## The volume per atom of crystals of space group C2/m: a screening study

Which of 14 crystals of space group C2/m has a volume per atom of 10.47 Å³, within 0.60 Å³? We calculate the volume per atom with SevenNet-0+D3(BJ) in SevenNet 0.13.0, one candidate at a time.

We already have the mean atomic mass for each crystal, as follows.

\begin{tabular}{lr}
\hline
candidate & mean atomic mass (u) \\
\hline
GaSe & 74.3 \\
Bi4Se3S3 & 116.9 \\
Li2AgF3 & 29.8 \\
InSe & 96.9 \\
LuGaO3 & 58.5 \\
Sr2MgTeO6 & 42.3 \\
GaAl3N4 & 25.8 \\
AlSe & 53.0 \\
Sr2ZnTeO6 & 46.4 \\
YCu3Bi2O6 & 66.1 \\
La2YCu3O6 & 54.4 \\
Y2ScAlO6 & 34.6 \\
InS & 73.4 \\
YIn2Cu3O6 & 50.4 \\
\hline
\end{tabular}

We can use a trend from earlier results for crystals of space group C2/m: those with a higher mean atomic mass mostly show a larger volume per atom.

1. AlSe is the first candidate. Its result is 24.99 Å³.
2. The result lies above the target, so we pick GaAl3N4, whose mean atomic mass of 25.8 u is lower. Its result is 10.00 Å³.

This matches the target of 10.47 Å³ within the tolerance, so this crystal is the one we were looking for, found after two runs.